Value of strain along [0001] under uniaxial stress giving a required minimum direct gap for KNbO3 (R3m)

Sought: the strain along [0001] under uniaxial stress at which KNbO3 (R3m) has a minimum direct gap of 3.279 eV, within 0.010 eV. Calculated with PBEsol in PySCF. Structures were relaxed beforehand with PBE. Runs are possible only at the following settings: -2, -1, 0, +1 and +2 %.

First run at 0 %: 3.299 eV. Too high. With one run the direction is unknown, so a second run is made at +1 %: 3.348 eV. Moving the other way, to -1 %, gives 3.249 eV. The search ends without a match. The results for -1 % and 0 %, which are neighbours, bracket 3.279 eV, yet both fall outside the tolerance. The closest is 0 % at 3.299 eV, and linear interpolation puts the target near -0.4 %.